### ZrHfAl4C5 (R3m): adjusting biaxial strain in the (0001) plane to reach a chosen density

Task for ZrHfAl4C5 (R3m): tune the biaxial strain in the (0001) plane until the density hits 5.593 g/cm³, within 0.020 g/cm³. All runs use PBEsol in CP2K 2026.2. The setup allows runs at -3, -2, -1 and 0 % and at no other settings.

We start at -1 % and get 5.641 g/cm³. We know that stretching a crystal usually lowers its density. With the value too high, the next setting is 0 %, and it returns 5.555 g/cm³. The search ends here without a setting that fits. Results for -1 % and 0 % lie on either side of 5.593 g/cm³, and neither is close enough. Of the two, 0 % is closest, giving 5.555 g/cm³. Interpolating linearly between them gives about -0.4 %.